One candidate at a time, r2SCAN calculations in VASP 6.6.1 are used to find which of 11 crystals of space group R-3c reaches an effective electron mass of 0.35 mₑ, to within 0.03 mₑ. Prior to these calculations, all structures had been relaxed with PBEsol.

The table below lists the band gap for each candidate, as obtained in earlier calculations.

```
candidate	band gap (eV)
AlInO3	2.78
ZnSiO3	3.14
Zn3AuSbO6	0.37
CaCO3	5.72
Ga2S3	1.16
LaAlO3	4.57
NbCuO3	0.42
AlGaO3	3.76
ZnCO3	4.35
AlBO3	6.82
ZrPb4O6	1.79
```

Among crystals of space group R-3c, earlier results indicate that a larger band gap mostly goes with a larger effective electron mass. The choice of candidates was guided by this.

The search begins with AlBO3, which gives 0.95 mₑ. Too high. Next is ZnCO3, whose band gap is smaller (4.35 eV). Result: 0.70 mₑ. A straight line through the last two results puts the target at a band gap of about 0.89 eV. Of those left, Ga2S3 comes nearest (1.16 eV) and gives 0.11 mₑ. From a straight line through the latest two points, a band gap of about 2.46 eV is expected. AlInO3 (2.78 eV) is calculated next: 0.31 mₑ. The target corresponds, by a straight line through the two latest results, to a band gap of about 3.10 eV. ZnSiO3 is closest at 3.14 eV. It gives 0.33 mₑ. This result meets the target of 0.35 mₑ, so the crystal sought has been found, after five runs.